### Adjusting the biaxial strain in the (100) plane to reach a set density in Ga2In2As3N (Pm)

The biaxial strain in the (100) plane at which the density of Ga2In2As3N (Pm) attains 5.91 g/cm³, within 0.01 g/cm³, was located by means of LDA calculations in CP2K 2026.2. Runs are available at -0.5, 0, +0.5 and +1 % and at no other settings.

An initial calculation at +0.5 % returned 5.86 g/cm³.

The current result was too low, and given that stretching a crystal usually lowers its density, the appropriate next setting was 0 %. This run returned 5.91 g/cm³. With this value inside the tolerance, the search was concluded.